# MgSiO3 (R-3): finding the strain along [1-100] under uniaxial stress that gives a chosen volume per atom

For MgSiO3 (R-3), the volume per atom depends on the strain along [1-100] under uniaxial stress. Runs with r2SCAN in VASP are used to find where it equals 8.713 Å³, within 0.010 Å³. Calculations can be run only at the settings -4.5, -3, -1.5 and 0 %.

Starting at -4.5 %, we obtain 8.540 Å³. At this stage the value is too low. Because stretching a crystal usually gives it more volume, the search moves to -1.5 %. The result is 8.674 Å³. A straight line through the last two runs reaches the target at about -0.6 %. The nearest available setting is 0 %, and it gives 8.743 Å³. The results for -1.5 % and 0 % enclose the target of 8.713 Å³. These two settings are adjacent among those available. Neither is close enough to the target. The better of the pair is 0 %, at 8.743 Å³. A straight line through both results crosses the target at roughly -0.7 %.